Calculations with PET-OMAD-S in UPET were used to establish the strain along [010] under uniaxial stress at which CuAg5Sn2 (Pmm2) attained a transverse strain of -0.21 %, with a tolerance of 0.04 %. The grid of settings comprised -1, -0.5, +0.5 and +1 % only.

At +1 %, the initial calculation yielded -0.39 %. Because a crystal that is stretched in one direction usually shrinks across it, and the result up to that point was too low, +0.5 % was chosen next. It gave -0.21 %. With this result inside the tolerance, the search ended.